The question was which of 10 crystals that contain magnesium had a formation energy of −1.991 eV/atom, within 0.080 eV/atom. We calculated the formation energy one candidate at a time, with PBEsol in VASP.

The table below gave the volume per atom for every candidate, taken from earlier calculations.

\begin{tabular}{lrr}
\hline
candidate & structure & volume per atom (Å³) \\
\hline
MgHgS2 & P4/mmm & 19.2 \\
MgZn2CdS4 & R3m & 21.4 \\
Sr2MgPb2O7 & P-42\_1m & 17.3 \\
MgMn6InC2 & Fm-3m & 11.4 \\
Na5Mg & P-62m & 32.4 \\
Mg4Zn3O7 & C2/m & 9.5 \\
Mg2VBiN4 & I-4m2 & 11.1 \\
Mg6Zn4CdHgO12 & P1 & 12.6 \\
Mg2ZnCdO4 & C2/m & 10.4 \\
MgCuHBr2 & P2/m & 19.3 \\
\hline
\end{tabular}

Earlier results for crystals that contain magnesium showed that those with a larger volume per atom mostly had a higher formation energy. We used that to guide the choice.

First up was MgZn2CdS4. Its formation energy was −0.890 eV/atom. It was too high, so we went for a crystal with a smaller volume per atom. That was Mg6Zn4CdHgO12, at 12.6 Å³, and it came out at −1.945 eV/atom. That matched the target of −1.991 eV/atom, and the search ended after two runs.